# Screening crystals of space group P-62m that contain silicon for a target density of states near the Fermi level

Among 8 crystals of space group P-62m that contain silicon, I looked for one with a density of states near the Fermi level of 0.87 states/eV per atom within 0.03 states/eV per atom, calculating the density of states near the Fermi level with rev-vdW-DF2 in CP2K for one candidate at a time.

The following table gives the previously calculated volume per atom for each candidate.

| candidate | volume per atom (Å³) |
|---|---|
| TiTaSi | 15.730 |
| YAgSi | 20.023 |
| ZrTiSi | 17.524 |
| ScAgSi | 17.771 |
| HfTiSi | 17.140 |
| LuAgSi | 18.916 |
| Pd2Si | 14.362 |
| TiNbSi | 15.871 |

For crystals of space group P-62m that contain silicon, previous results indicate that the density of states near the Fermi level is mostly lower when the volume per atom is larger. This guided my selection. I began with ZrTiSi and found a density of states near the Fermi level of 0.71 states/eV per atom. This is too low, so I turned to a crystal with a smaller volume per atom: HfTiSi, whose volume per atom is 17.140 Å³. It gave 0.56 states/eV per atom. The result for HfTiSi moved away from the target, contrary to the rule of thumb, so the volume per atom is evidently not all that matters. I continued the search nonetheless. With the result too low, I selected TiTaSi, which has a smaller volume per atom of 15.730 Å³. It yielded 0.89 states/eV per atom. With this result inside the tolerance, I identified this crystal as the one sought.